The goal is to find the uniaxial strain along z that gives Mg2Ge (antifluorite) a pressure of -0.52 GPa, within 0.10 GPa. Calculations with LDA in the unnamed plane-wave code are used for this. We were limited to runs at -3, -2.5, -2, -1.5, -1, -0.5, +0.5, +1, +1.5, +2 and +3 %.

The search begins at +2 %. Here the result is -1.06 GPa.

So far the result is too low. Since stretching a crystal lowers the pressure in it, the next setting should be +1 %. The run with +1 % gives -0.55 GPa. This value is close enough to -0.52 GPa. No further runs are needed.